# A search over the share of In replaced by Al for a wanted bulk modulus of ScIn3O6 (R3)

We look for the share of In replaced by Al that brings the bulk modulus of ScIn3O6 (R3) to 219 GPa within 2 GPa, calculating with PBEsol in VASP. The possible settings for a run are limited to 0, 33.3, 66.7 and 100 %, so the answer has to be found among these values.

Run 1 is made at 66.7 %. It gives 186 GPa.

This is too low. One run does not show which way to move, so a second run is made at 100 %. It gives 219 GPa.

This value satisfies the tolerance, so the protocol stops at this point.